This experiment searches 10 crystals of space group Amm2 for a maximum zone-centre phonon frequency without LO shift of 752.7 cm⁻¹, allowing 20.0 cm⁻¹ either way. Each candidate is calculated separately with MACE-MPA-0, using MACE.

For every candidate, the mean atomic mass is known in advance:

| candidate | mean atomic mass (u) |
|---|---|
| TaGe2BiO6 | 63 |
| CoNi3Pd2 | 75 |
| GeSnO3 | 48 |
| Hf3CoRu2As3 | 113 |
| Ca2ZrSnO6 | 39 |
| Al3CoNiCu | 44 |
| CsCN | 53 |
| HfWSi4 | 79 |
| BaZrSi2 | 71 |
| ScTiPt2 | 121 |

In earlier results for crystals of space group Amm2, those with a higher mean atomic mass mostly had a lower maximum zone-centre phonon frequency without LO shift. This trend is used to decide which candidate to try next.

1. HfWSi4 is calculated first, and its maximum zone-centre phonon frequency without LO shift is 395.1 cm⁻¹.
2. The value is too low. We move to a lower mean atomic mass and take CsCN (53 u), which gives 2127.9 cm⁻¹.
3. Joining the last two results by a straight line gives a mean atomic mass of roughly 74 u for the target. The nearest candidate left is CoNi3Pd2 (75 u), and it gives 238.9 cm⁻¹.
4. A straight line through the last two results puts the target at a mean atomic mass of about 69 u. Of the remaining candidates, BaZrSi2 comes nearest (71 u), and it gives 321.8 cm⁻¹.
5. Because the last result falls short of the target, TaGe2BiO6 is taken next for its lower mean atomic mass of 63 u. Its result is 755.2 cm⁻¹.

The result matches the target of 752.7 cm⁻¹ within the tolerance, and this crystal is the one sought. The search ends after five runs.